## A chosen band gap sought among crystals that contain hafnium

A crystal with a band gap of 1.17 eV, within 0.10 eV, was sought among 12 crystals that contain hafnium. The band gap was calculated for one candidate after another with LDA in GPAW. The calculations were done on structures that had previously been relaxed with PBEsol. The mean atomic mass is already known for every candidate and is listed below:

| candidate | mean atomic mass (u) |
|---|---|
| Ba4HfSnPb2O12 (I4/mmm) | 72.6 |
| ZrHfTi3N5 (Imm2) | 48.3 |
| ZrHfTi2O8 (Imm2) | 41.1 |
| Hf2GeN4 (Pm) | 69.4 |
| BaSrHfTiO6 (P4_2/mmc) | 54.7 |
| Hf3Si3N8 (P-6) | 52.3 |
| HfSiO4 (I4_1md) | 45.1 |
| Hf2TiGeO8 (P2/m) | 50.5 |
| Hf2MoN3 (P-3m1) | 82.5 |
| Hf3Sn3N8 (R3) | 71.7 |
| BaHfAl2O6 (R32) | 46.6 |
| Zr3HfO8 (P-4m2) | 48.3 |

Earlier results for crystals that contain hafnium show that those with a higher mean atomic mass mostly have a smaller band gap, and this was used to guide the choice of candidates. The first candidate taken was Hf2GeN4, and its band gap came out as 1.53 eV. Too high a result was obtained, and the next candidate, Ba4HfSnPb2O12, was picked for its higher mean atomic mass of 72.6 u. Its result is 0.58 eV. By a linear estimate through the last two results, the target lies at a mean atomic mass of about 70.6 u. Among the remaining candidates, Hf3Sn3N8 is closest, at 71.7 u, and gave 1.11 eV. This crystal is therefore the one that was looked for, and the search was ended there.